Finding the biaxial strain in the (0001) plane that gives ScAl3O6 (R3) a chosen volume per atom

Using LDA in SIESTA 5.4.2, we search for the biaxial strain in the (0001) plane that gives ScAl3O6 (R3) a volume per atom of 8.88 Å³, within 0.01 Å³. At settings other than -1.5, -1, -0.5 and 0 %, no runs could be done.

The search begins at 0 %, and the result there is 8.99 Å³.

Up to this point the value was too high. It is known that stretching a crystal usually gives it more volume, so the search moved to -1 % and obtained 8.88 Å³.

This is within the tolerance, so the search ended after two runs.